This search determines the pressure that brings the mean nearest-neighbour distance of Y3Si6N11 (P4bm) to 1.8068 Å, within 0.0005 Å. Calculations use PET-OMAD-S and are performed in UPET. Runs are available only at the following settings: 0, 1.5, 3 and 4.5 GPa.

The first run is made at 4.5 GPa and gives 1.8043 Å.
As pressure usually brings the atoms closer together, a value that is too low indicates on which side to continue. The next run uses 3 GPa and yields 1.8071 Å.
This is within the tolerance, and the search ends.